The task is to find, among 13 crystals with the bcc structure, a crystal whose bulk modulus is 51 GPa within 10 GPa. The calculations use PBE in VASP. They are done one candidate at a time. The mean nearest-neighbour distance of every candidate is known from earlier calculations. Here they are.

| candidate | mean nearest-neighbour distance (Å) |
|---|---|
| Ba | 4.3435 |
| In | 3.3058 |
| Sr | 4.1176 |
| Cr | 2.4553 |
| Mo | 2.7407 |
| Cs | 5.3239 |
| Tl | 3.4416 |
| V | 2.5966 |
| Ta | 2.8741 |
| Rb | 4.9026 |
| Au | 2.8603 |
| K | 4.5704 |
| Bi | 3.4473 |

We know something from earlier results. In crystals with the bcc structure, the bulk modulus is mostly lower when the mean nearest-neighbour distance is larger. The search uses this. The first candidate is Mo. Its bulk modulus comes out as 261 GPa. The result is too high. K has a larger mean nearest-neighbour distance, namely 4.5704 Å. It comes out at 4 GPa. Drawing a straight line through the last two results gives about 4.2358 Å for the mean nearest-neighbour distance. Of those left, Ba (4.3435 Å) is nearest: 9 GPa. Too low. The next choice is Sr, whose mean nearest-neighbour distance is smaller, at 4.1176 Å. Its result is 12 GPa. Below the target, so we move to a smaller mean nearest-neighbour distance. Bi (3.4473 Å) yields 52 GPa. The target was 51 GPa. This crystal meets it, so the search stops here.